We search for the biaxial strain in the (001) plane that brings the mean nearest-neighbour distance of ZrHf3N4 (Cmmm) to 2.258 Å within 0.002 Å, using MACE-MPA-0 in MACE. We can run calculations only at -1.5, -0.75, 0, +0.75 and +1.5 %.

A first calculation at 0 % returns 2.254 Å. The current result is too low, and stretching a crystal usually moves its atoms apart. The search therefore tries +1.5 % next and obtains 2.264 Å. A linear estimate from the last two results points to roughly +0.60 %, so the next run goes to +0.75 %, the closest available setting, and returns 2.259 Å. This is close enough to 2.258 Å to meet the tolerance, so no further runs follow.